**Finding a target transverse speed of sound among crystals of two elements**

The question is which of 11 crystals of two elements has a transverse speed of sound of 3.31 km/s, within 0.09 km/s. The transverse speed of sound is calculated for one candidate at a time with HSE06 in the unnamed plane-wave code.

For each candidate, the mean atomic mass is known beforehand. These values are listed here.

| candidate | mean atomic mass (u) |
|---|---|
| Ta3Pd (Pm-3n) | 162.3 |
| PbS (rock salt) | 119.6 |
| NbGe2 (P6_222) | 79.4 |
| NbAu3 (P4/mmm) | 171.0 |
| VNi2 (Immm) | 56.1 |
| AuSn (NiAs type) | 157.8 |
| Cu7Ge (Fm-3m) | 64.7 |
| PtPb (NiAs type) | 201.1 |
| NbO2 (I4_1/a) | 41.6 |
| TaB (rock salt) | 95.9 |
| TaMo7 (P4/mmm) | 106.6 |

Among crystals of two elements, a higher mean atomic mass has mostly been found together with a lower transverse speed of sound in earlier results. The choice of the next candidate was guided by this.

AuSn is calculated first, and its transverse speed of sound comes out as 1.39 km/s.

The result is below the target. Cu7Ge, whose mean atomic mass is lower (64.7 u), is calculated next, and 2.49 km/s is obtained.

Too low a value is found, so the search moves to a lower mean atomic mass. For NbO2, with 41.6 u, 4.09 km/s is obtained.

The linear estimate from the last two results is a mean atomic mass of about 52.9 u. The remaining candidate nearest to that is VNi2, at 56.1 u, and it gave 3.27 km/s.

The target of 3.31 km/s is met within the tolerance, so this crystal is the one that was looked for.